Which of these 8 hafnium vacancies in crystals that contain nitrogen reaches a defect formation energy of 2.86 eV within 0.10 eV? Running them in turn with PBEsol in Quantum ESPRESSO.

Known from earlier runs: the outward shift of the neighbours of each candidate. See the table.

| candidate | crystal structure | defect | mean outward shift of neighbours (Å) |
|---|---|---|---|
| Hf2TiN3 | P-3m1 | Hf vacancy, cell of 23 atoms | 0.07 |
| HfTiVN3 | P3m1 | Hf vacancy, cell of 23 atoms | 0.03 |
| ZrHf2CN2 | P3m1 | Hf vacancy (next to 3 C and 3 N), cell of 23 atoms | 0.10 |
| Zr2HfTiN4 | R3m | Hf vacancy, cell of 31 atoms | 0.09 |
| Zr2HfCN2 | P3m1 | Hf vacancy, cell of 23 atoms | 0.11 |
| Hf2CN | R-3m | Hf vacancy, cell of 27 atoms | 0.11 |
| HfTi3N4 | R-3m | Hf vacancy, cell of 31 atoms | 0.05 |
| HfNbCN | P4/mmm | Hf vacancy, +1.5% biaxial strain in the (001) plane, cell of 31 atoms | 0.03 |

Among hafnium vacancies in crystals that contain nitrogen, earlier results link a larger outward shift of the neighbours to a higher defect formation energy in most cases. The choice follows this.

Run 1 is the Hf vacancy in Zr2HfTiN4. Its defect formation energy comes out at 3.42 eV.

The value is too high. With a smaller outward shift of the neighbours of 0.05 Å, the Hf vacancy in HfTi3N4 is next and gives 2.77 eV.

So this crystal meets the target of 2.86 eV. Search finished after two runs.